**Matching the strain normal to the plane of Al2Cu (C2/m) to a goal through the biaxial strain in the (001) plane**

The question here is at which biaxial strain in the (001) plane the strain normal to the plane of Al2Cu (C2/m) reaches 0.354 %, within 0.060 %. We answer it with EAM calculations in LAMMPS. The available settings are limited to -1, -0.5, +0.5 and +1 %.

We start at +0.5 % and get −0.289 %. Our current value is too low, and a crystal that is stretched in a plane usually gets thinner across it. The search therefore moves to −1 %, which gives 0.609 %. A linear estimate from the last two runs points to about −0.57 %. The nearest setting we can use is −0.5 %, and it gives 0.316 %. The search is complete after three runs. The setting −0.5 % gives 0.316 %, which meets the target of 0.354 %.